Selecting by band gap among crystals that contain cadmium

My question here is which of 10 crystals that contain cadmium reaches a band gap of 1.36 eV, with a tolerance of 0.10 eV. I answered it by calculating candidates one after another with HSE03 in VASP. Before these calculations, I relaxed the structures with a different method, PBEsol. To guide the search, I use the mean atomic mass, which is known for all candidates and given below.

```
candidate       structure  mean atomic mass (u)
MgSc2In2CdO8           Pm                  41.7
CdCu2SnO4            C2/m                  52.8
ZnCdTeSe              R3m                  96.1
Zn3CdHgSe5           Imm2                  90.4
MgCd2HgSe2S2           Pm                  84.0
Na6CdBr8            Fm-3m                  59.3
ZnBe6CdO8            Imm2                  22.5
Mg2Cd2Te2SeS         Pmm2                  80.0
Mg2CdS3             I-4m2                  42.9
CdO           zinc blende                  64.2
```

Earlier results for crystals that contain cadmium show that those with a higher mean atomic mass mostly have a smaller band gap. I use this to guide the choice of the next candidate.

The first candidate is ZnBe6CdO8, with a band gap of 4.35 eV. As the value is too high, I went on to Mg2Cd2Te2SeS, whose mean atomic mass of 80.0 u is higher. The calculation gives 1.86 eV. The straight line through the previous two points meets the target at a mean atomic mass near 91.5 u. I chose Zn3CdHgSe5, at 90.4 u, as the nearest remaining candidate and found 1.35 eV. This is the crystal I was looking for, so the search ends here, after three runs.